**A screen of crystals that contain germanium for a chosen effective electron mass**

Among 14 crystals that contain germanium, we looked for one with an effective electron mass of 0.32 mₑ, within 0.02 mₑ. The effective electron mass was calculated with GLLB-SC in GPAW 26.7.0, candidate by candidate. Before these calculations, the structures were relaxed with PBEsol.

Earlier work had computed the band gap for all candidates. The values follow.

```
candidate        structure  band gap (eV)
Hf2Si3GeN8              Pm            4.0
GeC            zinc blende            2.7
Ca3Ga3Ge2SnH3           R3            1.0
HfSiGe2O8             Cmmm            4.5
SiGeN2O               P2_1            6.1
GeC                   R-3m            0.8
Ti2Pt2SiGe             R3m            1.5
SiGe5N8                 Pm            4.2
GeSnTeS                R3m            0.4
ZrGe2N4                R3m            2.0
Si3GeO8                 C2            8.3
ZrSi3GeSnN8            R3m            2.2
K2GeAs2               Ibam            2.1
GePb2Te2S             P3m1            1.0
```

We relied on a trend seen in crystals that contain germanium. Where the band gap was larger, the effective electron mass was mostly larger too. The next candidate was picked on that basis. The search began with ZrSi3GeSnN8, which gave 0.23 mₑ. This was too low. We picked GeC (zinc blende), with a larger band gap of 2.7 eV. The result was 0.33 mₑ. GeC (zinc blende) met the target with 0.33 mₑ. We stopped after two runs.